# Films that contain indium screened for a given surface energy

Calculations with PET-MAD-S 1.6+D3(BJ) in UPET were made, one candidate at a time, to find which of 15 films that contain indium had a surface energy of 0.876 J/m² within 0.030 J/m².

Earlier calculations had already given the mean nearest-neighbour distance of every candidate. These values are listed below.

| candidate | crystal structure | film | mean nearest-neighbour distance (Å) |
|---|---|---|---|
| GaIn2SbAs2(11-20) | P3m1 | 6.6 Å | 2.5587 |
| AlIn2Sb2As(11-20) | P3m1 | 9.0 Å | 2.6376 |
| Al2Ga2InAs5(010) | Cm | 8.2 Å | 2.4479 |
| Sc4InN5(100) | C2/m | 18.4 Å | 2.1538 |
| RbInBr4(010) | P2_1/c | 7.2 Å | 2.6865 |
| Al2In2AsN3(010) | Cm | 3.5 Å | 1.9322 |
| ScInPN(11-20) | R3m | 3.8 Å | 2.1286 |
| YScInN3(110) | I4mm | 9.5 Å | 2.2453 |
| Ga2InSb3(100) | Imm2 | 4.4 Å | 2.6498 |
| AlInSbAs(11-20) | P3m1 | 13.0 Å | 2.5330 |
| In3AsP2(010) | Imm2 | 6.4 Å | 2.5476 |
| In5As2P3(11-20) | R3m | 4.2 Å | 2.5240 |
| GaIn4As5(100) | Imm2 | 8.6 Å | 2.5471 |
| Ga2InSbAs2(11-20) | P3m1 | 8.5 Å | 2.5166 |
| In3SbAsP(11-20) | P3m1 | 4.4 Å | 2.5844 |

For films that contain indium, a larger mean nearest-neighbour distance had mostly gone with a lower surface energy in earlier results, and this was used to decide which candidate to try.

The search began with Ga2InSbAs2(11-20), which gave 0.580 J/m². Since the value fell short of the target, Al2Ga2InAs5(010), with its smaller mean nearest-neighbour distance of 2.4479 Å, was taken next, giving 0.848 J/m². This crystal met the target within the tolerance, so the search ended here.